This search asks which strain along [110] under uniaxial stress gives GaAs (zinc blende) a density of 5.244 g/cm³, within 0.006 g/cm³. The calculations are done with bond-order in LAMMPS. Runs can be done at -2.4, -1.2, 0, +1.2 and +2.4 %, but not at any setting in between or beyond.

A first calculation at 0 % yields 5.287 g/cm³. The current result is too high. Given that stretching a crystal usually lowers its density, the setting +1.2 % is the sensible next step, and it yields 5.257 g/cm³.

That moved in the right direction without getting there, so we go on to +2.4 % and get 5.228 g/cm³. The target of 5.244 g/cm³ sits between the results of two neighbouring settings, +1.2 % and +2.4 %, but neither result is close enough. +1.2 % is the nearer of the two, with 5.257 g/cm³. Joining the two results with a straight line gives an estimate of about +1.7 %.